**Selection by ionisation energy among films that contain germanium**

This entry records a search among 8 films that contain germanium for one with an ionisation energy of 5.61 eV, to within 0.07 eV. Candidates are calculated one after another using LDA in VASP. All calculations start from geometries relaxed with PBEsol.

Earlier calculations provide the band gap for every candidate, as given in the following table.

```
candidate,crystal structure,film,band gap (eV)
SiGe2Pb(11-20),P3m1,10.4 Å,0.209
HfGeTe4(110),Cmc2_1,7.7 Å,0.604
Ge2BiSbTe5(010),Cm,12.1 Å,0.491
GeO2(0001),P3_221,9.5 Å,3.390
Si2GeSn(11-20),P3m1,"4.0 Å, H-capped",2.419
Ge2SiN4(010),P2_1/m,6.0 Å,1.446
MgGeSe3(11-20),R3c,13.2 Å,0.509
Sr2Ca2SiGe(100),Pmn2_1,9.8 Å,0.204
```

Among films that contain germanium, a larger band gap has in earlier results mostly gone with a higher ionisation energy, and the selection is made accordingly.

The search began with Sr2Ca2SiGe(100). Its ionisation energy came out as 3.07 eV. Too low. Following the rule of thumb, Si2GeSn(11-20) was chosen next for its larger band gap of 2.419 eV, and it gave 5.57 eV. The result matches the target of 5.61 eV, so this is the crystal that was looked for. The search took two runs.